Using the unnamed code with r2SCAN, we change the biaxial strain in the (001) plane for Ba10Al10InBi (Pmm2) until its density lies within 0.01 g/cm³ of 4.43 g/cm³. No setting other than 0, +0.8, +1.6 and +2.4 % can be run.

We start at 0 % and obtain 4.52 g/cm³. The value so far is too high. Since stretching a crystal usually lowers its density, the next setting is +1.6 %, which gives 4.41 g/cm³.

The target lies between the results at 0 % and +1.6 %, so the next run is at +0.8 %: 4.46 g/cm³. The target 4.43 g/cm³ is bracketed by the neighbouring settings +0.8 % and +1.6 %, but neither result is close enough, so the search stops without a hit. +1.6 % is closest at 4.41 g/cm³. Interpolating linearly yields about +1.28 %.